## Biaxial strain in the (001) plane needed for a given band gap of ScIn3Cu4O8 (C2/m)

Which biaxial strain in the (001) plane gives ScIn3Cu4O8 (C2/m) a band gap of 0.640 eV, within 0.008 eV? Runs with PBE in GPAW are used to find it. Runs are available only at -1.6, -0.8, 0, +0.8 and +1.6 %.

Starting at -1.6 %, the calculation gives 0.704 eV.
The starting setting was the most extreme one available. Its value exceeded the target. Settings on the far side do not exist, so the search moved the other way. With -0.8 %, the value is 0.674 eV.
A straight line through the last two results meets the target near +0.11 %. The run at 0 % gives 0.639 eV.
No further runs are needed. The tolerance is met.